**Strain along [010] under uniaxial stress as a handle on the mean nearest-neighbour distance of Hf2TiNbO8 (P2)**

Which strain along [010] under uniaxial stress gives Hf2TiNbO8 (P2) a mean nearest-neighbour distance of 2.0277 Å, within 0.0006 Å? Calculations with MACE-MPA-0 in MACE 0.3.16 will tell us. Before guessing, remember that the setting can only be -1.5, -0.75, 0, +0.75 and +1.5 %, because those are the runs we are able to do.

At 0 %, the first calculation comes out at 2.0220 Å. Here is the reasoning. The value is too low, and stretching a crystal usually moves its atoms apart. Following that, we pick +1.5 % and get 2.0278 Å. Here the result is inside the tolerance, and the search is done after two runs. An interpolation between the runs gives about +1.474 % as the setting for exactly 2.0277 Å.